## Target mean nearest-neighbour distance among crystals of space group P2

Goal: a mean nearest-neighbour distance of 1.859 Å, within 0.020 Å, among 8 crystals of space group P2. One candidate per run, calculated with r2SCAN in VASP. Known mean atomic mass for all candidates:

\begin{tabular}{lr}
\hline
candidate & mean atomic mass (u) \\
\hline
TaAl2SbO8 & 40 \\
AlCuMo2O8 & 34 \\
HfTiTaNbN4 & 70 \\
MgZnMo2O8 & 34 \\
Ca2AgAu3Si2S8 & 68 \\
Si4GeSn3 & 68 \\
LaLuTaNbO8 & 60 \\
HfTiNbMoO8 & 45 \\
\hline
\end{tabular}

The choice is guided by earlier results for crystals of space group P2: a higher mean atomic mass there mostly comes with a larger mean nearest-neighbour distance.

First, HfTiNbMoO8 is calculated. Its mean nearest-neighbour distance is 1.972 Å.

Next, with a lower mean atomic mass: TaAl2SbO8 (40 u), giving 1.897 Å.

To lower the result, AlCuMo2O8 is tried, with a lower mean atomic mass of 34 u. It gives 1.856 Å.

With this crystal the target 1.859 Å is met, and the search ends after three runs.